The task is to pick from 13 crystals of space group R-3m the one whose transverse speed of sound is 1.581 km/s, to within 0.100 km/s. Each candidate in turn is calculated with MACE-MPA-0, using MACE.

The mean atomic mass is already known for each candidate.

| candidate | mean atomic mass (u) |
|---|---|
| MgGa2N2 | 38.35 |
| CdPbSe2 | 119.39 |
| Sc3AlN4 | 27.23 |
| Eu2TeO | 111.88 |
| Sc3InFe2S8 | 44.13 |
| CoCu | 61.24 |
| ZrTaSi2 | 82.09 |
| Mg6CdO7 | 26.45 |
| ZnSnSe2 | 85.51 |
| CaHfAs2 | 92.10 |
| LiInO2 | 38.44 |
| Ni3PtSi8 | 49.65 |
| Ge3Sn3As8 | 83.81 |

In crystals of space group R-3m, a higher mean atomic mass tends to come with a lower transverse speed of sound. Earlier results show this, and it steers the next pick.

First comes LiInO2, with a result of 2.752 km/s.

We need to come down, so we choose CoCu, whose mean atomic mass is higher, at 61.24 u. This gives 2.944 km/s.

The rule of thumb failed for CoCu. Its result is further from the target, so mean atomic mass is not the whole story. The search continues. We need to come down, so we choose CaHfAs2, whose mean atomic mass is higher, at 92.10 u. This gives 2.725 km/s.

Since the value is too high, the next candidate has a higher mean atomic mass. That is CdPbSe2, with 119.39 u. Its result is 1.619 km/s.

So this crystal is the one. The search took four runs.